We search for the pressure that brings the volume per atom of KBr (rock salt) to 35.34 Å³, with a tolerance of 0.30 Å³. Each run uses PBE+D3(BJ) in ABINIT. The choice of settings is limited to 0, 1, 2 and 4 GPa.

The first run, at 1 GPa, gives 33.48 Å³. It is known that pressure lowers the volume per atom. The value so far is too low, so the next run uses 0 GPa, with a result of 35.36 Å³.

With 35.36 Å³ at 0 GPa, the target of 35.34 Å³ is met after two runs. Between the runs, the value of 35.34 Å³ itself is reached at roughly 0.01 GPa.